This entry tracks the search for the biaxial strain in the (100) plane that brings the mean nearest-neighbour distance of W2MoO9 (Cmmm) to 1.9009 Å, within 0.0030 Å, using PBEsol calculations in VASP 6.6.1. Keep in mind that results exist only at -3, -1.5, 0, +1.5 and +3 %.

Starting at +1.5 %, we get 1.9126 Å. So far the result is too high. We know that stretching a crystal usually moves its atoms apart, so the search moves to -1.5 %. That run gives 1.8835 Å.

Drawing a straight line through the last two results puts the target near +0.3 %. The nearest setting we can use is 0 %, with a result of 1.9006 Å. That is within the tolerance, so the search stops here.